At which biaxial strain in the (001) plane does the mean nearest-neighbour distance of ZrAlB4 (Pmmm) come to 1.9966 Å, within 0.0010 Å? Calculations with PBE in GPAW 26.7.0 answer this. Runs are possible at -1, 0, +1 and +2 % only.

Starting at 0 %, the calculation gives 1.9890 Å. So far the result is too low, and stretching a crystal usually moves its atoms apart. The next run therefore uses +2 % and yields 1.9995 Å. By a linear estimate from the last two runs, the target lies at about +1.4 %. At the nearest setting, +1 %, the result is 1.9942 Å. The settings +1 % and +2 % are neighbours, and the target of 1.9966 Å lies between their results, but neither result falls within the tolerance. The closest is +1 %, with 1.9942 Å. A straight line between the two results reaches the target at about +1.5 %.

The following table gives all runs in the order in which they were made.

| strain (%) | mean nearest-neighbour distance (Å) |
|---|---|
| 0 | 1.9890 |
| 2 | 1.9995 |
| 1 | 1.9942 |